This section searches 11 crystals with the zinc-blende structure for one whose elastic constant C11 equals 119.36 GPa, allowing a deviation of 5.00 GPa. Each candidate is calculated separately in UPET 0.3.1 with PET-OMAD-S. For each candidate, the volume per atom has been determined in previous calculations, as summarised in the table below.

```
candidate  volume per atom (Å³)
CuI                      26.419
GeSn                     28.514
ZrC                      16.065
AlAs                     22.900
PtGe                     21.259
SiSn                     26.911
GaP                      20.105
NbC                      13.848
MgTe                     33.344
CuS                      16.840
InN                      15.538
```

For crystals with the zinc-blende structure, previous results suggest that the volume per atom and the elastic constant C11 tend to move in opposite directions: those with a larger volume per atom mostly have a lower elastic constant C11. This serves as a guide in the present search. The calculation for InN, taken first, gives 169.74 GPa. The result is above the target, which points to a crystal with a larger volume per atom. For GaP, with a volume per atom of 20.105 Å³, the value obtained is 119.00 GPa. With this result, the crystal sought has been found, the target of 119.36 GPa having been met after two runs.